We look among 13 crystals that contain phosphorus for one with a minimum direct gap of 1.0 eV, within 0.1 eV. Each candidate is calculated separately with r2SCAN+D3(BJ)-ATM in the unnamed plane-wave code.

Before starting, it helps to collect what earlier calculations tell us about the mean nearest-neighbour distance of each candidate:

```
candidate	mean nearest-neighbour distance (Å)
Al6As5P (P31m)	2.415
LiPTeO6 (Imma)	1.790
Ga2AsP (Pmn2_1)	2.373
SrCaZn4P4 (C2/m)	2.528
KBa4P3O (I4/mcm)	2.662
Ga3As2P (Imm2)	2.385
GaIn4P5 (R3m)	2.486
In2AsP (P-4m2)	2.578
In4SbP3 (P-43m)	2.600
Al5GaP6 (P31m)	2.360
ZnSnAsP (R3m)	2.451
Al2InSbP2 (P3m1)	2.426
MoPBr (P6_3mc)	2.496
```

For crystals that contain phosphorus, earlier results suggest a simple rule: a larger mean nearest-neighbour distance usually means a smaller minimum direct gap. We let this rule steer the search.

For In4SbP3, the first crystal we calculate, the minimum direct gap is 0.4 eV. With the value too low, the next choice is Al2InSbP2, which has a smaller mean nearest-neighbour distance of 2.426 Å and gives 1.0 eV. That makes it the crystal we set out to find.